A target defect formation energy among hafnium vacancies

I searched 14 hafnium vacancies for a defect formation energy of 6.74 eV, allowing 0.60 eV either way, calculating one candidate at a time with PBEsol in VASP 6.6.1.

Earlier calculations give the outward shift of the neighbours for all candidates. I list them below.

```
candidate  crystal structure                                              defect  mean outward shift of neighbours (Å)
Hf5GeN8                   Pm          Hf vacancy (site 3 of 5), cell of 27 atoms                                  0.35
HfBrN                      –                 Hf vacancy, sheet, cell of 23 atoms                                  0.11
ZrHf7C4N4               Fmm2          Hf vacancy (site 4 of 5), cell of 31 atoms                                  0.11
HfTiVN3                 P3m1                        Hf vacancy, cell of 23 atoms                                  0.03
Hf3C2N                I4/mmm  Hf vacancy (next to 5 C and 1 N), cell of 29 atoms                                  0.09
ZrHf3C2N2             I4/mmm  Hf vacancy (next to 2 C and 4 N), cell of 31 atoms                                  0.10
Hf2SiGeO8                I-4          Hf vacancy (site 2 of 2), cell of 23 atoms                                  0.14
HfTi2N3                P-3m1                        Hf vacancy, cell of 23 atoms                                  0.06
ZrHfO4                  C2/m                        Hf vacancy, cell of 35 atoms                                  0.23
Hf                       fcc                        Hf vacancy, cell of 26 atoms                                  0.05
HfNbCN                 P-6m2                        Hf vacancy, cell of 31 atoms                                  0.05
Ba2ZrHfO6              Fm-3m                        Hf vacancy, cell of 39 atoms                                  0.10
Hf2Si3C5                P3m1          Hf vacancy (site 1 of 2), cell of 29 atoms                                 -0.11
Hf2CN                   P2/m          Hf vacancy (site 4 of 4), cell of 23 atoms                                  0.08
```

The choice of candidates follows earlier results for hafnium vacancies: there, those whose outward shift of the neighbours is larger mostly have a defect formation energy that is higher as well.

First I calculated the Hf vacancy in HfTiVN3 and got 2.35 eV.

The value lies below the target, so I went on to the Hf vacancy in HfBrN, whose outward shift of the neighbours is larger (0.11 Å). It gave 12.62 eV.

The last two results place the target at an outward shift of the neighbours of about 0.06 Å on a straight line. Nearest among the remaining crystals is the Hf vacancy in HfTi2N3 (0.06 Å), which gave 3.06 eV.

A straight line through the last two results puts the target at an outward shift of the neighbours of about 0.08 Å. Of the candidates left, the Hf vacancy in Hf2CN comes nearest with 0.08 Å, and it gave 6.66 eV.

The value is close enough to 6.74 eV, so this crystal is the one I wanted, found after four runs.